**Reaching a chosen effective electron mass in Ga4SeS3 (single layer) by adjusting strain along the line at right angles to a shortest lattice vector under uniaxial stress**

We want to find the strain along the line at right angles to a shortest lattice vector under uniaxial stress at which Ga4SeS3 (single layer) attains an effective electron mass of 0.229 mₑ, to within 0.004 mₑ. This is done with a series of calculations using PBEsol in VASP 6.6.1. For this question we are restricted to runs at -1.6, -0.8, 0, +0.8 and +1.6 %.

At 0 %, the initial run gives a value of 0.205 mₑ. The value so far lies below the target. Since one run cannot show the direction to go, we try +0.8 % next and obtain 0.198 mₑ. The last step went the wrong way, so the next run is at −0.8 %, on the other side. It gives 0.226 mₑ. The result is close enough to the target value of 0.229 mₑ to fall within the tolerance, and the search is complete after three runs.